Finding a crystal with a chosen transverse speed of sound among crystals that contain selenium

Which of 9 crystals that contain selenium has a transverse speed of sound of 3.323 km/s, within 0.020 km/s? We calculate the transverse speed of sound for one candidate at a time, using PBEsol in the unnamed code.

We start from what is known. The following table lists the mean atomic mass of each candidate.

| candidate | structure | mean atomic mass (u) |
|---|---|---|
| CuSeCN | P6_3mc | 42.13 |
| MgCd4Te3Se2 | R3m | 101.47 |
| Zn2Cd2TeSe2S | P3m1 | 84.15 |
| Ga2CuAgTe2Se2 | C2 | 90.50 |
| MgSeO4 | Cmcm | 27.88 |
| In2Ag2Te3Se | Fmm2 | 113.39 |
| BaAg2GeSe4 | I222 | 92.70 |
| MgZnCd2Te3Se | P1 | 97.03 |
| Zn2Cd2SeS3 | R3m | 66.34 |

Earlier results for crystals that contain selenium show that those with a higher mean atomic mass mostly have a lower transverse speed of sound. We use this to guide the choice. Our first calculation is for CuSeCN. The transverse speed of sound is 2.033 km/s. The result falls short of the target. So we look for a lower mean atomic mass and take MgSeO4, with 27.88 u. Its result is 3.337 km/s. This is within the tolerance of the target, so this crystal is the one we were looking for.